Biaxial strain in the (0001) plane required for a target mean nearest-neighbour distance in Ta2C (CdI2 type)

This search determines the biaxial strain in the (0001) plane that gives Ta2C (CdI2 type) a mean nearest-neighbour distance of 2.187 Å within 0.002 Å. Each run is an LDA calculation in SIESTA. Only the following settings can be computed: -2.4, -1.2, 0, +1.2 and +2.4 %.

The first run, at 0 %, gives 2.165 Å. So far the result is too low. It is known that stretching a crystal usually moves its atoms apart. This points to +1.2 % as the next setting, and it gives 2.175 Å.

A straight line through the last two runs reaches the target at about +2.6 %. The nearest available setting is +2.4 %, which gives 2.186 Å. With this result the target of 2.187 Å is met within the tolerance, after three runs in total.